Searching over the biaxial strain in the (001) plane to reach a target strain normal to the plane for MgAuSb (half-Heusler)

We searched for the biaxial strain in the (001) plane at which MgAuSb (half-Heusler) had a strain normal to the plane of -2.2 %, allowing a deviation of 0.2 %. All runs used TM in VASP 6.6.1. We restricted ourselves to -2, -1, +1 and +2 %, because no calculations could be carried out at any other setting.

We began with a run at +1 %, which gave -1.4 %. At this point the value was too high. We knew that a crystal that is stretched in a plane usually gets thinner across it, so we chose +2 % as the next setting, on the side that this pointed to. It gave -2.6 %. No available setting gave a value within the tolerance. The target of -2.2 % was between the results for +1 % and +2 %, and since these two were neighbours, there was nothing left to test between them. We recorded +2 % as the closest, with -2.6 %, and noted that a straight line between the two results crossed the target at about +1.7 %.